## The biaxial strain in its plane at which C (single layer) reaches the wanted maximum zone-centre phonon frequency without LO shift

For C (single layer), we want a maximum zone-centre phonon frequency without LO shift of 1682.9 cm⁻¹ (within 9.0 cm⁻¹) and ask which biaxial strain in its plane gives it. Calculations with PBEsol in Quantum ESPRESSO 7.5 were used to find out. The calculations could be done at -1.6, -0.8, 0, +0.8 and +1.6 % only.

The run at -0.8 % comes out at 1636.9 cm⁻¹. This is lower than we want, and we need a second point to see which way to go. At +0.8 % we get 1542.2 cm⁻¹.

The linear estimate from the last two runs is about -1.58 %. We used -1.6 %, the nearest available setting, which gives 1686.0 cm⁻¹. That lies within the tolerance of the target, so no more runs are needed.